We're looking through 12 crystals that contain tellurium for a volume per atom of 23.675 Å³, with a tolerance of 0.500 Å³. The volume per atom of each candidate is calculated with PET-OMat-S in UPET as we go. Each candidate comes with a known mean atomic mass:

```json
[
  {"candidate": "InPb4Te5 (I4/mmm)", "mean atomic mass (u)": 158.2},
  {"candidate": "GeSb2Te4 (R-3m)", "mean atomic mass (u)": 118.1},
  {"candidate": "Zn3CdTeS3 (Pmm2)", "mean atomic mass (u)": 66.5},
  {"candidate": "TiWTe8 (P422)", "mean atomic mass (u)": 125.3},
  {"candidate": "ZnCo2Te4 (spinel)", "mean atomic mass (u)": 99.1},
  {"candidate": "Hg6Te5S (Cm)", "mean atomic mass (u)": 156.1},
  {"candidate": "Zn2TeS (R3m)", "mean atomic mass (u)": 72.6},
  {"candidate": "ZnCdHg3Te4Se (Cm)", "mean atomic mass (u)": 136.9},
  {"candidate": "Cd3PbTe4 (Amm2)", "mean atomic mass (u)": 131.9},
  {"candidate": "Pr3BePTe4 (P-43m)", "mean atomic mass (u)": 108.1},
  {"candidate": "Ba2FeTeO6 (Fm-3m)", "mean atomic mass (u)": 55.4},
  {"candidate": "Sc2GeTe4 (I-4m2)", "mean atomic mass (u)": 96.1}
]
```

Because earlier results for crystals that contain tellurium show a higher mean atomic mass mostly paired with a larger volume per atom, the mean atomic mass guides which candidate to try.

The search opens with ZnCdHg3Te4Se, with a volume per atom of 33.944 Å³. The result exceeds the target, and the search turns to a lower mean atomic mass. The choice is Sc2GeTe4, at 96.1 u, which yields 29.485 Å³. That is too high, so a crystal with a lower mean atomic mass comes next: Zn2TeS, with a mean atomic mass of 72.6 u. It gives 24.798 Å³. A linear estimate from the last two results suggests a mean atomic mass of roughly 67.0 u. The nearest remaining candidate is Zn3CdTeS3, with 66.5 u, and it gives 23.848 Å³. That matches 23.675 Å³, so the search ends here after four runs.